Finding the strain along [110] under uniaxial stress that gives Si (diamond) a chosen uniaxial stress

Using PET-OMat-S in UPET 0.3.1, we search for the strain along [110] under uniaxial stress that gives Si (diamond) a uniaxial stress of −1.89 GPa, within 0.40 GPa. At settings other than -2.4, -1.2, +1.2 and +2.4 %, no runs could be done.

Starting at −2.4 % gives a value of −4.00 GPa. Up to this point the value was too low. It is known that more stretching needs more tensile stress, so the search moved to +1.2 % and obtained 1.74 GPa. From a straight line through the last two runs, the target should be reached near −1.1 %. The run at −1.2 %, the nearest available setting, gives −1.98 GPa. This is within the tolerance, so the search ended after three runs.